We want to find the strain along [001] under uniaxial stress at which ZrTa2Nb3N6 (Cm) has a uniaxial stress of 6.276 GPa, to within 0.700 GPa, using PET-MAD-S 1.6 calculations in UPET 0.3.1. Calculations are available only at the following settings: -1.5, -0.75, +0.75 and +1.5 %.

The search opens with a run at −0.75 %, which gives −3.372 GPa. With the result too low, we can rely on a simple physical fact: more stretching needs more tensile stress. The setting that this suggests next is +0.75 %, and it gives 3.143 GPa.

A linear estimate from the last two points puts the target near +1.47 %, so we run at +1.5 %, the closest setting, and obtain 6.160 GPa. With that, the target is met within the tolerance, and the search ends.